### Tuning the lattice parameter c of Al2Ni5Pt (R-3m) by pressure

Runs with PBE in VASP 6.6.1 are used to find the pressure at which Al2Ni5Pt (R-3m) reaches a lattice parameter c of 20.026 Å. A deviation of up to 0.010 Å is accepted. The runs are limited to 0, 2, 4 and 6 GPa.

We start at 0 GPa. The result is 20.168 Å. So far the result is too high. Since pressure usually shortens the lattice parameters, the next run uses 2 GPa. The result is 20.096 Å. A straight line through the last two runs reaches the target at about 3.9 GPa. The nearest available setting is 4 GPa. It gives 20.028 Å. This result meets the target. The search stops after three runs.